Which of 10 crystals that contain titanium has a band gap of 2.87 eV, within 0.03 eV? We calculate the band gap with PBE+rVV10L+U in VASP, one candidate at a time. The structures come from an earlier relaxation with PBE. The mean atomic mass is known for all candidates. The table collects it.

\begin{tabular}{lrr}
\hline
candidate & structure & mean atomic mass (u) \\
\hline
SrTiO3 & I4/mcm & 36.70 \\
TiTa3O8 & P4/mmm & 59.89 \\
HfTiPb2O6 & P4/mmm & 73.68 \\
ZrTiPb2O6 & P4/mmm & 64.95 \\
TiSnPb2O6 & P4/mmm & 67.70 \\
TiZn2GeO6 & R3 & 34.73 \\
Ti2MnCdO6 & R3 & 35.91 \\
SrTiO3 & P6\_3/mmc & 36.70 \\
SrTiO3 & cubic perovskite & 36.70 \\
SrZrTiPbO6 & F-43m & 52.99 \\
\hline
\end{tabular}

For crystals that contain titanium, earlier results link a higher mean atomic mass to a smaller band gap in most cases. We let this steer the search. We start with TiSnPb2O6, whose band gap comes out at 2.24 eV. The value is too low. Next comes SrZrTiPbO6, whose mean atomic mass of 52.99 u is lower, and it gives 2.87 eV. The result lies within the tolerance of the target, which makes this the crystal we seek.